# Matching a target net spin moment per atom within a set of films that contain cobalt

We calculate the net spin moment per atom of 11 films that contain cobalt one by one with PBEsol in VASP 6.6.1 until one reaches 0.423 μB within 0.050 μB. For each candidate, the density of states near the Fermi level is already known from earlier calculations:

```
candidate        crystal structure                     film  DOS within 0.2 eV of the Fermi level (states/eV per atom)
VAlCo2(110)                Heusler                    6.0 Å                                                       0.99
CoNi2Cu2(110)               I4/mmm                    5.3 Å                                                       1.14
FeCoTe2(100)                  Imm2                    9.8 Å                                                       0.86
HfGaCo2(110)                     –   9 Å, Ga at the surface                                                       0.76
CoWSi(110)                       –    8 Å, W at the surface                                                       0.94
Fe4CoPt5(110)               P4/mmm                    7.6 Å                                                       1.10
FeCoNi2(110)                  Pmmm                    4.0 Å                                                       1.05
CoNi2Cu(001)                     –   8 Å, Co at the surface                                                       1.46
Co2Si(001)                    Pnma                   10.5 Å                                                       1.00
Co6Ru(001)                    C2/m                   16.4 Å                                                       1.49
Zn2Co3Pt15(111)                  –  11 Å, Zn at the surface                                                       1.29
```

For films that contain cobalt, earlier results link a higher density of states near the Fermi level to a mostly larger net spin moment per atom, and the search relies on this link.

We begin with HfGaCo2(110), which gives 0.268 μB.

Since the result is too low, the next candidate has a higher density of states near the Fermi level. We choose FeCoTe2(100) (0.86 states/eV per atom) and obtain 0.405 μB.

This crystal meets the target of 0.423 μB, and the search stops.